**Biaxial strain in the (010) plane and the mean nearest-neighbour distance of WMo3 (C2/m)**

The target was a mean nearest-neighbour distance of 2.6942 Å, within 0.0020 Å, for WMo3 (C2/m), to be reached by choosing the biaxial strain in the (010) plane. The calculations were done with r2SCAN in VASP. The settings open to the runs were limited to -1.5, -1, -0.5 and 0 %.

The starting point was −1 %, where the value came out as 2.7084 Å.
At this point the result was too high. It is known that stretching a crystal usually moves its atoms apart, so the search moved to −1.5 %. This gave 2.6946 Å.
That value was close enough to 2.6942 Å, and the search stopped there, having taken two runs.